For 10 crystals of space group Cmmm, the aim is to find one with a shear modulus of 42 GPa (tolerance 5 GPa). The shear modulus was obtained one candidate at a time, using PET-OMAD-S in UPET 0.3.1.

Earlier calculations provide mean nearest-neighbour distance for all candidates, as summarised below.

```
candidate  mean nearest-neighbour distance (Å)
YSc6InN8                                  2.24
Nb8C5N                                    2.16
ZrHf2TiN4                                 2.20
TaNbW2S8                                  2.37
Li7Ge2                                    2.58
TaWO4                                     1.99
YGa2Pd                                    2.63
ZrHf2NbN4                                 2.24
YSc7N8                                    2.22
Cd4TeSeS2                                 2.78
```

Previous results on crystals of space group Cmmm were used as a guide. For these, a larger mean nearest-neighbour distance has mostly been accompanied by a lower shear modulus.

A first calculation for Li7Ge2 yields 24 GPa. Too low a value is obtained, so the search moves to a smaller mean nearest-neighbour distance. TaNbW2S8, at 2.37 Å, gives 44 GPa. With the target of 42 GPa matched within tolerance, the search ends at this crystal after two runs.